**Finding a crystal with the wanted ionisation energy among films with (110) faces**

Among 9 films with (110) faces, we look for an ionisation energy of 5.2 eV, within 0.1 eV. One candidate at a time, LDA calculations in SIESTA give the ionisation energy. All structures come from a prior relaxation with PBEsol.

We start from the band gap of each candidate, which earlier calculations provide. These values appear in the table below.

| candidate | crystal structure | film | band gap (eV) |
|---|---|---|---|
| GaSb(110) | zinc blende | 8.6 Å | 0.54 |
| Si2N2O(110) | Cmc2_1 | 18.8 Å | 3.73 |
| Mg3BrF5(110) | – | 10 Å, Br at the surface | 0.86 |
| AgI(110) | rock salt | 12.7 Å | 0.74 |
| Mg2HgSi3N6(110) | – | 10 Å, Hg at the surface | 2.25 |
| SiGeO4(110) | C222_1 | 15.0 Å | 4.12 |
| HfSiO4(110) | I4_1/amd | 4.6 Å | 3.89 |
| BeTe(110) | zinc blende | 9.9 Å | 1.59 |
| HfTiSe4(110) | I4_1/amd | 9.3 Å | 0.71 |

We choose candidates using a trend from earlier results for films with (110) faces: where the band gap is larger, the ionisation energy is mostly higher.

We begin with HfSiO4(110) and obtain an ionisation energy of 8.1 eV.

We need a lower result, so we take AgI(110), with a smaller band gap of 0.74 eV. The calculation gives 5.1 eV.

So this crystal is the one we look for, found after two runs.